### Finding the biaxial strain in the (0001) plane that gives ZrOs2 (P6_3/mmc) a chosen volume per atom

Suppose we want the volume per atom of ZrOs2 (P6_3/mmc) to be 16.51 Å³, within 0.05 Å³. At which biaxial strain in the (0001) plane does this happen? We find out through calculations with PET-MAD-S 1.6, run in UPET. Only -2.4, -1.2, 0, +1.2 and +2.4 % are available as settings for the runs, and any answer must be chosen from among them.

At 0 %, the starting point of the search, the result is 16.76 Å³. Since the result so far is too high and since stretching a crystal usually gives it more volume, the sensible next step is -1.2 %. Running it gives 16.52 Å³. The result lies within the tolerance, which means the search is finished. Reaching 16.51 Å³ took two runs.